Pressure required for a target density in ZrTiN2 (P4/mmm)

Calculations with r2SCAN in VASP 6.6.1 were used to find the pressure at which the density of ZrTiN2 (P4/mmm) came to 6.399 g/cm³, to within 0.007 g/cm³. Runs were available for 0, 1.5, 3 and 6 GPa, and only for these.

The search began at 0 GPa, which gave 6.332 g/cm³. It is known that pressure raises the density. With the value too low, 3 GPa was chosen next and gave 6.402 g/cm³. The result lay within the tolerance of the target, so no further runs were made.